The question is which of 12 crystals of space group P4/mmm has a density of 9.1 g/cm³, within 0.2 g/cm³. The density is calculated with MACE-MPA-0 in MACE, one candidate at a time.

For all candidates, the mean atomic mass is known in advance:

```
candidate,mean atomic mass (u)
La2VPtO6,61.98
NiHg,129.64
CaLa2CdAg4,107.72
Fe9Pd2Pt,75.88
La2VNiO6,48.34
MnAl2Ag,54.19
ScTiCu2,54.98
SrSc2PbO6,48.07
K2TaBiO6,56.41
TiPtSi2,74.78
Mn2ReSnC,85.36
ZrZnSeO2,53.51
```

In crystals of space group P4/mmm, as earlier results show, the density mostly rises with the mean atomic mass, being higher where the mean atomic mass is higher, and the choice follows this.

First, Mn2ReSnC is calculated, giving 11.0 g/cm³.

Since the result lies above the target, the next candidate should have a lower mean atomic mass. The choice is La2VPtO6 (61.98 u), giving 8.0 g/cm³.

A straight line through the last two results puts the target at a mean atomic mass of about 70.55 u. Of the crystals left, TiPtSi2 comes nearest, at 74.78 u, and gives 9.0 g/cm³.

This is the crystal in question, and no further candidates need be examined.